Calculations with PBEsol, run in VASP, are used to find the pressure that brings the transverse speed of sound of Si2N2O (Cmc2_1) to 5.310 km/s, allowing 0.020 km/s either way. Only certain settings are open to the calculations here, namely 0, 4, 8 and 12 GPa.

Starting at 0 GPa, we obtain 5.784 km/s. The search began at an extreme setting, and the result came out too high. That leaves settings on one side only. Trying 8 GPa next gives 5.479 km/s. On a straight line through the last two points, the target falls at about 12.4 GPa. The closest setting we can use is 12 GPa, and it yields 5.309 km/s. That settles it: 12 GPa gives 5.309 km/s, close enough to 5.310 km/s, after three runs.

The full sequence of calculations, as described above, is set out in the table below.

| pressure (GPa) | transverse speed of sound (km/s) |
|---|---|
| 0 | 5.784 |
| 8 | 5.479 |
| 12 | 5.309 |